Our goal is a mean nearest-neighbour distance of 2.1573 Å for NbCrSiC (R3m), within 0.0010 Å, and the setting we can change is the biaxial strain in the (0001) plane. We find it by running PBEsol calculations in VASP. We cannot choose any setting we like here. The only ones we can run are -2, -1, 0, +1 and +2 %.

The first run, at 0 %, gives 2.1634 Å. At this point the result is too high. Here a basic fact helps us: stretching a crystal usually moves its atoms apart. Following it, we choose -2 % for the next run and obtain 2.1527 Å. If we draw a straight line through the last two results, it meets the target at roughly -1.1 %. We take the closest available setting, -1 %, and get 2.1577 Å. This is within the tolerance, so we stop. In total the search needed three runs.